The aim is to identify the strain along [100] under uniaxial stress for which Y4AlPd4Bi (P4/m) exhibits a uniaxial stress of -1.26 GPa within 0.20 GPa. The calculations employ PBE as implemented in VASP. In the present work, only the settings -3, -1.5, +1.5 and +3 % were accessible to calculation.

A first calculation is made at -3 %, giving -2.47 GPa. The current value is too low. As more stretching needs more tensile stress, the appropriate next setting is +1.5 %, for which the calculation returned 1.11 GPa. The straight line through the preceding two runs meets the target at roughly -1.5 %. At the nearest available setting, -1.5 %, the result is -1.25 GPa. The result agrees with the target of -1.26 GPa within the tolerance, which concludes the search.